For ZrHf2Se5S (P3m1) we ask which biaxial strain in the (0001) plane gives a volume per atom of 24.225 Å³ within 0.030 Å³. The answer comes from a series of PBE+D3(BJ) calculations carried out in VASP. We can only run the calculation at the following settings: 0, +0.5, +1 and +1.5 %.

At 0 %, the starting point, the result is 23.832 Å³. At this point the value is too low. Recall that stretching a crystal usually gives it more volume. Following this, we move to +0.5 %, which gives 24.023 Å³. A linear estimate from the last two runs puts the target near +1.03 %. We run at +1 %, the closest available setting, and get 24.214 Å³. Since this lies within the tolerance, we stop here.